Matching a required Young's modulus within a set of crystals of space group Cm

Our goal is a crystal with a Young's modulus of 73.51 GPa, allowing 2.00 GPa either way. There are 12 crystals of space group Cm to choose from, and each calculation, done with Stillinger-Weber in LAMMPS 22 Jul 2025, covers one of them. Here is the mean nearest-neighbour distance of each candidate, taken from earlier calculations.

\begin{tabular}{lr}
\hline
candidate & mean nearest-neighbour distance (Å) \\
\hline
Zn7HgSe2S6 & 2.3764 \\
Cd3Hg3SeS5 & 2.5361 \\
Zn2CdTe3 & 2.6636 \\
Cd4HgS5 & 2.5274 \\
Zn2CdHg2Te5 & 2.7047 \\
Hg6Te3SeS2 & 2.6216 \\
Hg5Te3Se2 & 2.6999 \\
ZnCd2HgSe4 & 2.5407 \\
Cd7Te5SeS & 2.6868 \\
Hg2SeS & 2.5625 \\
Cd7HgSe8 & 2.6202 \\
ZnCd2Hg3Te3S3 & 2.5364 \\
\hline
\end{tabular}

This trend holds for crystals of space group Cm in earlier results: a larger mean nearest-neighbour distance mostly comes with a lower Young's modulus. It helps us decide which candidate to try.

The first candidate is Cd3Hg3SeS5. Its Young's modulus comes out as 79.23 GPa. Since the result exceeds the target, the next candidate has a larger mean nearest-neighbour distance. This is ZnCd2HgSe4 (2.5407 Å), which gives 71.65 GPa. The result is close enough, so the search can stop here with this crystal.